Calculations with PBEsol in VASP are used to find the biaxial strain in the (010) plane at which the volume per atom of Ba2ScNbO6 (Pmm2) matches 14.31 Å³, with a tolerance of 0.03 Å³. Runs were possible at -1.2, 0, +1.2 and +2.4 % only, and the discussion below is confined to these settings.

At 0 %, the initial calculation yields a value of 13.86 Å³. At +1.2 %, the calculation gives 14.09 Å³. This setting was selected because the preceding value was too low and because stretching a crystal usually gives it more volume. The straight line defined by the last two results crosses the target at roughly +2.3 %. The run at +2.4 %, the nearest setting, gives 14.31 Å³. The deviation from the target is within the tolerance. The search is accordingly complete after three runs.